The target is a density of 6.238 g/cm³ for ZrHf2TiSe8 (P2), within 0.020 g/cm³. To find the biaxial strain in the (100) plane that gives it, runs with r2SCAN+D3(BJ) in VASP 6.6.1 were made. Only the following settings are available for the runs: -1.6, -0.8, 0, +0.8 and +1.6 %.

A first run at 0 % results in 6.394 g/cm³. Because stretching a crystal usually lowers its density, a value that is too high calls for a move toward +1.6 %. The run there gives 6.244 g/cm³. This lies within the tolerance, and the search ends here.